This workflow searches 11 crystals of space group P-6m2 for a density of states near the Fermi level of 0.314 states/eV per atom, accepting results within 0.020 states/eV per atom. Each candidate is calculated in turn with PBE+D3(BJ) in CP2K. Structural relaxation was carried out separately, using PBEsol, before the properties were calculated. Below, the candidates are listed together with their mean atomic mass, which is known beforehand.

```
candidate  mean atomic mass (u)
CuSn4As3                     95
AlInAs2                      73
Mg4CuAs3                     48
SrAg4CS                      80
BiSbSe4                     108
InAlSb2                      96
LaGaIn                      108
Na4SrCS                      32
Ag3Sb                       111
BiSbTe4                     140
BiSbS4                       76
```

In earlier results for crystals of space group P-6m2, crystals whose mean atomic mass is higher mostly have a density of states near the Fermi level that is higher as well. This trend steers the search. For the first candidate, BiSbSe4, the result is 0.607 states/eV per atom. Since the value is too high, Mg4CuAs3 is tried next because of its lower mean atomic mass of 48 u. Its result is 0.159 states/eV per atom. A straight line through the last two results puts the target at a mean atomic mass of about 69 u. Of the remaining candidates, AlInAs2 comes closest (73 u), and it gives 0.473 states/eV per atom. After three runs, the workflow stops without finding a suitable crystal. The rule that guided the search, taken together with the values obtained, places the required mean atomic mass between 48 u and 73 u. No untried candidate lies within that interval. The nearest value came from Mg4CuAs3, with 0.159 states/eV per atom.